# Picking out a crystal of wanted transverse speed of sound from crystals of space group P2/m that contain nickel

The goal is a transverse speed of sound of 3.131 km/s, within 0.040 km/s, among 12 crystals of space group P2/m that contain nickel. Each candidate is calculated in turn, using PET-OMat-S in UPET.

For guidance, the known mean atomic mass of every candidate is listed here.

```
candidate    mean atomic mass (u)
FeNiPt2                       126
NiCu2Ag                        73
Co2NiRuSi8                     42
Mn2FeNi                        56
CoNiRu2Si8                     45
Al2CoNi                        43
Ni4Hg3Sn3                     119
FeNi2                          58
Fe5Co2Ni3                      57
CoNiIrRuSi8                    53
CoNiPt                        104
NiPdIrRuSi8                    57
```

Among crystals of space group P2/m that contain nickel, a higher mean atomic mass has mostly gone with a lower transverse speed of sound in earlier results, and the search uses this as a guide. Starting from Fe5Co2Ni3, the calculated transverse speed of sound is 2.643 km/s. Too low. Moving to a lower mean atomic mass, we try Co2NiRuSi8 (42 u) and get 3.095 km/s. That matches the target of 3.131 km/s, and the search among crystals stops here.